Search for the biaxial strain in the (001) plane that gives Sc2SiGeO7 (Cm) a target volume per atom

Target: a volume per atom of 12.47 Å³ for Sc2SiGeO7 (Cm), within 0.02 Å³, reached by adjusting the biaxial strain in the (001) plane. Each run is a PET-OMat-S calculation in UPET 0.3.1. Calculations are possible at -1.6, -0.8, 0, +0.8 and +1.6 % and at no other setting.

A first run at 0 % gives 12.33 Å³. The value so far is too low. Since stretching a crystal usually gives it more volume, +1.6 % was run next. It gave 12.53 Å³. A straight line through the last two runs reaches the target at about +1.12 %. The nearest available setting, +0.8 %, gives 12.43 Å³. +0.8 % and +1.6 % are neighbouring settings. The target of 12.47 Å³ lies between their results, but neither is within the tolerance. The closest is +0.8 %, with 12.43 Å³. Linear interpolation between the two results puts the target at about +1.12 %.